The question here is at which pressure the lattice parameter a of WO3 (ReO3 type) comes within 0.0040 Å of 3.7764 Å. I answered it with MS-B86bl calculations in VASP. I can only run the calculation at the following settings: 0, 5, 10 and 20 GPa.

My first run was at 0 GPa, and the result is 3.8251 Å. The current value is too high. From physics, pressure usually shortens the lattice parameters. The next setting is therefore 10 GPa, and there the value is 3.7767 Å. This is within the tolerance, so I ended the search here.